Which of 11 films with (11-20) faces that contain arsenic has an ionisation energy of 4.78 eV, within 0.02 eV? The ionisation energy is calculated with PBE in VASP, one candidate at a time. From earlier calculations we already know the mean nearest-neighbour distance of every candidate. These values are collected in the following table.

| candidate | crystal structure | film | mean nearest-neighbour distance (Å) |
|---|---|---|---|
| Al2GaSbAs2(11-20) | P3m1 | 4.2 Å | 2.47 |
| AlInBAs3(11-20) | P3m1 | 7.9 Å | 2.31 |
| Al2SbAs(11-20) | R3m | 4.2 Å | 2.48 |
| Ga5SbAs2P2(11-20) | R3m | 6.1 Å | 2.43 |
| GaIn2As3(11-20) | P3m1 | 6.4 Å | 2.57 |
| Al2In3As2P3(11-20) | R3m | 8.3 Å | 2.48 |
| GaIn4Sb3As2(11-20) | R3m | 6.8 Å | 2.70 |
| Ga2In3As4P(11-20) | R3m | 4.2 Å | 2.49 |
| Al4GaSbAs4(11-20) | R3m | 8.3 Å | 2.49 |
| AlIn2AsP2(11-20) | P3m1 | 4.2 Å | 2.44 |
| Ga5Sb3As2(11-20) | R3m | 4.3 Å | 2.54 |

Since earlier results for films with (11-20) faces that contain arsenic show the ionisation energy mostly falling as the mean nearest-neighbour distance rises, we choose candidates with this in mind.

Our first choice is Ga2In3As4P(11-20), which gives 5.22 eV. This is too high, so we turn to a crystal with a larger mean nearest-neighbour distance: GaIn4Sb3As2(11-20), with 2.70 Å. It gives 4.75 eV. Too low. We therefore choose GaIn2As3(11-20), whose mean nearest-neighbour distance is smaller (2.57 Å), and find 4.96 eV. After three runs, the search ends without finding the crystal. The rule we followed and the values already computed point to a mean nearest-neighbour distance somewhere between 2.57 Å and 2.70 Å. None of the remaining candidates lies in that window. Of all the results, that of GaIn4Sb3As2(11-20) came closest, at 4.75 eV.